## Adjusting biaxial strain in the (010) plane to reach a chosen minimum direct gap for LuScTaNbO8 (P2)

The question is at what biaxial strain in the (010) plane the minimum direct gap of LuScTaNbO8 (P2) reaches 4.203 eV, to within 0.020 eV. It is answered by calculations with LAK in VASP 6.6.1. The crystal structures had been relaxed beforehand with PBEsol. The set-up allows 0, +1.5, +3 and +4.5 % only, so any answer has to come from one of these.

We begin at 0 %, which gives 4.311 eV.

Value too high on the first run, at the limit of the range. With only one side left to try, +3 % is the obvious next step. It returns 4.043 eV.

A straight line through the last two runs reaches the target at about +1.2 %. The nearest setting available is +1.5 %, which gives 4.196 eV.

That is near enough to 4.203 eV. Search finished after three runs.